Among 14 crystals that contain molybdenum, we look for a band gap of 0.954 eV, within 0.050 eV. Calculations with GLLB-SC in GPAW test the candidates one after another. Before these calculations, the crystal structures had been relaxed with another method, rev-vdW-DF2. We already have the mean atomic mass for all candidates:

```
candidate          mean atomic mass (u)
Mo4Te5Se3 (P3m1)                  104.9
MoSiN2F4 (Amm2)                    28.5
W3MoSe8 (Pmm2)                    106.6
MoS2 (R3m)                         53.4
WMoS4 (P-6m2)                      68.0
MoBr2O2 (Cc)                       57.6
Mo4Te2Se3S3 (Pm)                   81.0
WMoTe4 (P-6m2)                    131.7
WMo3Te3Se5 (P3m1)                 104.1
MoS2 (P6_3/mmc)                    53.4
Mo2SeS3 (P3m1)                     61.2
WMoSe4 (P-6m2)                     99.3
WMoTe2Se2 (P-6m2)                 115.5
WMoTeSe3 (P3m1)                   107.4
```

We can use a trend here. Earlier results for crystals that contain molybdenum show that the band gap is mostly smaller where the mean atomic mass is higher. This points to the next candidate.

First up: MoBr2O2, with a band gap of 1.987 eV. Above target, so the search turns to a higher mean atomic mass. WMoSe4 has 99.3 u and gives 1.416 eV. The value is above the target. Next is WMoTe2Se2, with a higher mean atomic mass of 115.5 u. It gives 0.961 eV. It meets the tolerance. This crystal is the answer, found after three runs.